At which pressure does the band gap of GaSb (zinc blende) come to 0.49 eV, within 0.01 eV? We answer this with LDA calculations in GPAW. At present, runs can be done only at 1, 2, 3 and 4 GPa.

Run 1 at 2 GPa gives 0.38 eV.

The value is too low, but a single run cannot tell which way to move. At 4 GPa we get 0.54 eV.

A linear estimate from the last two runs puts the target near 3.4 GPa. We run at 3 GPa, the closest available setting, and get 0.49 eV.

That lies within tolerance of the target of 0.49 eV. The search ends after three runs.